**Which biaxial strain in the (001) plane gives NbSi2 (I4/mmm) the mean nearest-neighbour distance we want?**

The task is to find the biaxial strain in the (001) plane at which NbSi2 (I4/mmm) has a mean nearest-neighbour distance of 2.713 Å, within 0.002 Å. I use PBE in SIESTA 5.4.2 for the calculations. Runs are available at -0.5, 0, +0.5 and +1 % and at no other setting.

Starting at 0 %, I obtain 2.693 Å. With the value too low, I look at what we know: stretching a crystal usually moves its atoms apart. This points me to +0.5 %, and that run gives 2.703 Å. By a straight line through the two most recent points, the target lies at about +1.00 %. At +1 %, the closest setting I can use, I get 2.714 Å. This meets the target of 2.713 Å within the tolerance, and the search stops.

Here are all of these runs in one table, in the order I carried them out.

| strain (%) | mean nearest-neighbour distance (Å) |
|---|---|
| 0 | 2.693 |
| 0.5 | 2.703 |
| 1 | 2.714 |